### Pressure as a control on the volume per atom of Li2O (antifluorite)

The task was to find the pressure that brought the volume per atom of Li2O (antifluorite) to 8.25 Å³, within 0.03 Å³. Calculations were done with rigid-ion Morse in LAMMPS. Only the settings 0, 4, 8 and 12 GPa were accessible to the calculations.

The search began at 8 GPa, with a result of 7.80 Å³. The value was too low. Since pressure lowers the volume per atom, the next run used 4 GPa, which gave 8.00 Å³.

A linear estimate from the last two runs put the target near -1.0 GPa, so we ran at 0 GPa, the closest setting available. It gave 8.24 Å³. That result lay close enough to the target of 8.25 Å³, so no further runs were made.